The strain along [110] under uniaxial stress required for the minimum optical phonon frequency of SrB6 (Pm-3m) to reach 155.2 cm⁻¹, within a tolerance of 1.0 cm⁻¹, is located by a series of PET-OMat-S runs in UPET. Runs could be performed at -2.25, -1.5, -0.75 and 0 % only.

The first run, at 0 %, gives 169.7 cm⁻¹. The value from the first run at an extreme setting was found to be too high, which left settings on one side only. -0.75 % was taken next and gave 164.2 cm⁻¹. A straight line through the last two runs reaches the target at about -1.98 %. The nearest available setting, -2.25 %, gives 143.5 cm⁻¹. From a straight line through the two most recent results, the target is expected at about -1.40 %. At -1.5 %, the nearest available setting, 155.0 cm⁻¹ is obtained. The target of 155.2 cm⁻¹ is thus met within the tolerance, and no further runs were required.

All runs described above are listed in the table below in the order in which they were performed.

| strain (%) | min. optical phonon at Γ (cm⁻¹) |
|---|---|
| 0 | 169.7 |
| -0.75 | 164.2 |
| -2.25 | 143.5 |
| -1.5 | 155.0 |